At which biaxial strain in the (0001) plane does the strain normal to the plane of CoCuPt (P3m1) come to -0.647 %, within 0.100 %? Calculations with EAM in LAMMPS answer this. At present, the runs are limited to -1.6, -0.8, +0.8 and +1.6 %.

Starting at -1.6 % gives a value of 1.372 %. The value so far is too high. Since a crystal that is stretched in a plane usually gets thinner across it, the next run uses -0.8 %, which gives 0.690 %. By a linear estimate from the last two runs, the target lies at about +0.77 %. Running at +0.8 %, the nearest available setting, gives -0.697 %. That result is close enough to -0.647 %, and the search stops after three runs.